**Log: screening crystals that contain iron by mean nearest-neighbour distance**

Goal: among 13 crystals that contain iron, one with a mean nearest-neighbour distance of 2.5411 Å, within 0.0100 Å. I run PBE in VASP 6.6.1 on the candidates one after the other.

Candidates with their mean atomic mass, known in advance:

\begin{tabular}{lr}
\hline
candidate & mean atomic mass (u) \\
\hline
Fe3Ni2AgPt6 (C2/m) & 130 \\
Mn3Fe13 (P4/mmm) & 56 \\
Fe3Si (Fm-3m) & 49 \\
FePd3 (Fm-3m) & 94 \\
MnFe2Pt9 (P4/mmm) & 160 \\
MnFeSb (P4/nmm) & 78 \\
Fe4BiP (P4mm) & 77 \\
FeNi2Pt (P4mm) & 92 \\
Mn3Fe5 (Im-3m) & 56 \\
Fe2Co2Ni7Pt (Pmm2) & 70 \\
Fe2CoNiPt3Rh (Pmm2) & 115 \\
Fe3Ni2Pt (Cmmm) & 80 \\
FeCo2 (P-6m2) & 58 \\
\hline
\end{tabular}

Among crystals that contain iron, a higher mean atomic mass has mostly gone with a larger mean nearest-neighbour distance in earlier results, so I let that guide the choice.

Starting with Mn3Fe13, I get a mean nearest-neighbour distance of 2.4400 Å. That falls short, so I went to a higher mean atomic mass with Fe3Ni2Pt (80 u): 2.5360 Å. Good enough: this crystal meets the target, and it took two runs.